## Finding the pressure that gives H4C9N2O (C2/m) a target minimum direct gap

At which pressure does the minimum direct gap of H4C9N2O (C2/m) reach 1.527 eV, within 0.020 eV? We answer this with a series of r2SCAN+D3(BJ) calculations in the unnamed code. Runs were possible at 0, 2, 4 and 6 GPa and at no other settings, which limits the question to these points.

Starting at 0 GPa, the calculation returns 1.770 eV. With the first run at a limit of the range and its value too high, the search could move in one direction only. It turned next to 2 GPa, and the result was 1.622 eV.

A linear estimate from the last two runs points to about 3.3 GPa, so we run at 4 GPa, the closest available setting, and obtain 1.530 eV. This meets the target of 1.527 eV within the tolerance, and the search stops.